We want the strain along [1-100] under uniaxial stress at which V3Ag2TeS6 (P-62m) has a uniaxial stress of -3.8 GPa, give or take 0.3 GPa. To find it we run r2SCAN calculations with VASP. We're limited here, because the only settings available for a run are -2.4, -1.2, +1.2 and +2.4 %.

The first run is at +2.4 %, and it comes out at 3.1 GPa. The value so far is too high, and since more stretching needs more tensile stress, the next setting to try is +1.2 %, which gives 1.6 GPa. The linear estimate from the last two runs is about -3.1 %. We take -2.4 %, as close as we can get, which gives -3.7 GPa. That result is within the tolerance, and the search ends.